Finding the biaxial strain in the (0001) plane that gives Ag2PbAsI (P3m1) a chosen minimum direct gap

We vary the biaxial strain in the (0001) plane for Ag2PbAsI (P3m1). The goal is a minimum direct gap of 0.63 eV, within 0.01 eV. The calculations use AM05 in Elk 10.4.9. These calculations start from structures relaxed with PBEsol. Settings in between cannot be run. The allowed settings are -1.5, -0.75, 0, +0.75 and +1.5 %.

At 0 %, the first run gives 0.60 eV. The value falls short of the target. A second run is needed to see the trend. At +1.5 % we get 0.53 eV. By a straight line through the last two points, the target lies at about -0.64 %. We run at -0.75 %, the nearest setting. This gives 0.63 eV. This result matches 0.63 eV within the tolerance. So the search is complete.